## Locating a wanted formation energy among crystals that contain aluminium

Which of the 10 crystals that contain aluminium reaches a formation energy of −0.486 eV/atom, within 0.020 eV/atom, follows from calculations with PBE in VASP, run for one candidate at a time. The following table gives the volume per atom of each candidate from earlier calculations.

<table>
<tr><th>candidate</th><th>structure</th><th>volume per atom (Å³)</th></tr>
<tr><td>Sm6AlCo2</td><td>Immm</td><td>26.01</td></tr>
<tr><td>Al2GaNi2Pt</td><td>Cmmm</td><td>13.22</td></tr>
<tr><td>Al3In4P7</td><td>R3m</td><td>23.92</td></tr>
<tr><td>Nd3Al2Ni2Ge</td><td>Cmcm</td><td>21.40</td></tr>
<tr><td>Al2In3Ag3</td><td>P-6m2</td><td>21.25</td></tr>
<tr><td>SmCr2AlCu2</td><td>P6/mmm</td><td>17.03</td></tr>
<tr><td>Ti6Al8Ga8Fe7</td><td>Fm-3m</td><td>14.50</td></tr>
<tr><td>TiAlIrRu</td><td>P4mm</td><td>14.22</td></tr>
<tr><td>Al2In4As3P3</td><td>Cm</td><td>25.89</td></tr>
<tr><td>Zr3Al2FeC</td><td>Fd-3m</td><td>16.04</td></tr>
</table>

Earlier results for crystals that contain aluminium show that those with a larger volume per atom mostly have a higher formation energy. This guides the choice of candidates.

The search starts with SmCr2AlCu2, whose formation energy comes out at −0.001 eV/atom.

The result exceeds the target. The search moves to a smaller volume per atom and takes TiAlIrRu (14.22 Å³), which gives −0.899 eV/atom.

A linear estimate from the last two results places the target near a volume per atom of 15.51 Å³. The closest candidate left is Zr3Al2FeC, at 16.04 Å³, which yields −0.587 eV/atom.

The search ends without a match. The results so far and the rule that guides the search place the wanted crystal at a volume per atom between 16.04 Å³ and 17.03 Å³, but no untried candidate falls in that range. The closest result belongs to Zr3Al2FeC, at −0.587 eV/atom.